Determination of the biaxial strain in the (10-10) plane required for a target volume per atom in PbSb2O6 (P-31m)

Calculations at the PET-OMat-S level with UPET 0.3.1 were used to find the biaxial strain in the (10-10) plane for which the volume per atom of PbSb2O6 (P-31m) equals 15.291 Å³ to within 0.020 Å³. The available settings are restricted to 0, +0.8, +1.6 and +2.4 %.

At +1.6 %, a value of 15.592 Å³ was obtained.
The value obtained so far was too high. Since stretching a crystal usually gives it more volume, the search moved to +0.8 %, which gave 15.434 Å³.
A linear estimate based on the last two results places the target near +0.08 %. The closest available setting is 0 %, at which 15.281 Å³ was obtained.
The deviation from the target of 15.291 Å³ is smaller than the tolerance, and the search was stopped at this point.

The runs described above are summarized below in chronological order.

<table>
<tr><th>strain (%)</th><th>volume per atom (Å³)</th></tr>
<tr><td>1.6</td><td>15.592</td></tr>
<tr><td>0.8</td><td>15.434</td></tr>
<tr><td>0</td><td>15.281</td></tr>
</table>